# Selecting from crystals that contain gallium by mean nearest-neighbour distance

The target is a mean nearest-neighbour distance of 2.52 Å, with a tolerance of 0.02 Å. We compute candidates from 12 crystals that contain gallium one after the other, using PBE in Quantum ESPRESSO 7.5. The following table gives the known mean atomic mass of each candidate:

```
candidate           mean atomic mass (u)
GaAlP2 (P-4m2)                     39.66
GaFe2NiN (P4/mmm)                  50.82
GaInNi2Cu2 (P-6m2)                 71.50
AlGaInP3 (Cm)                      50.74
Al4Ga2As4PN (C222)                 49.34
GaInN2 (Cm)                        53.14
GaInN2 (P3m1)                      53.14
GaN (WC type)                      41.87
Sc3GaN4 (I4/mmm)                   32.58
GaInAsP (R3m)                      72.61
Ga3InAs3P (Pmm2)                   72.47
Zn2Ga2Au (Ccc2)                    93.44
```

Among crystals that contain gallium, a higher mean atomic mass mostly goes with a larger mean nearest-neighbour distance, according to earlier results. We use this to pick the next candidate.

Candidate one is GaInN2 (Cm), which yields 2.02 Å. The result lies below the target. We move to a higher mean atomic mass and choose Zn2Ga2Au (93.44 u), which yields 2.65 Å. This is too high, so we take a crystal with a lower mean atomic mass next: GaInAsP, whose mean atomic mass is 72.61 u. It gives 2.51 Å. That is within the tolerance, so the search has found its crystal.